We have been determining, by calculation with PBEsol in VASP 6.6.1, which strain along [111] under uniaxial stress gives LiZnN (half-Heusler) an isotopically pure lattice thermal conductivity at 300 K of 16.94 W/(m K) to within 0.07 W/(m K). The calculations could only be carried out at -1, -0.5, 0, +0.5 and +1 %, so the answer has to be read from these settings.

Our starting point was 0 %, where the calculation gave 18.12 W/(m K).

The result lay too high. To learn which way to move, we ran a second calculation at −1 %, giving 18.32 W/(m K).

The direction turned out to be wrong, so the following run went the other way, to +0.5 %, where we found 17.64 W/(m K).

The last step went in the right direction but not far enough, so we continued further to +1 %, which gave 16.98 W/(m K).

The result matches the target of 16.94 W/(m K) within the tolerance, and with four runs made the search was finished.